The task is to find which of 9 crystals of space group Cmc2_1 has a minimum direct gap of 4.83 eV, within 0.30 eV. The minimum direct gap is computed with PBE0@PBE in GPAW, one candidate at a time. The structures used here were first relaxed with PBE. The tabulated values were then calculated on those fixed structures.

The candidates and their known mean atomic mass are listed below.

```
candidate  mean atomic mass (u)
Cs2Se3                      101
HfGeTe4                     127
CaMgF4                       23
SrMgF4                       31
Zn3SO2                       43
Ge2N2O                       38
SiSb2O5                      44
SiAs2O5                      32
GaIn2N3                      57
```

In earlier results for crystals of space group Cmc2_1, candidates with a higher mean atomic mass mostly showed a smaller minimum direct gap. That trend guides the selection here.

1. Run 1: Zn3SO2, giving 3.40 eV.
2. That is below the target, so the next candidate should have a lower mean atomic mass: CaMgF4, whose mean atomic mass is 23 u. It gives 9.67 eV.
3. A straight line through the last two results suggests a mean atomic mass near 38 u. Ge2N2O, at 38 u, is the nearest remaining candidate and yields 4.87 eV.

This crystal falls within the tolerance of the target, so the search ends with it.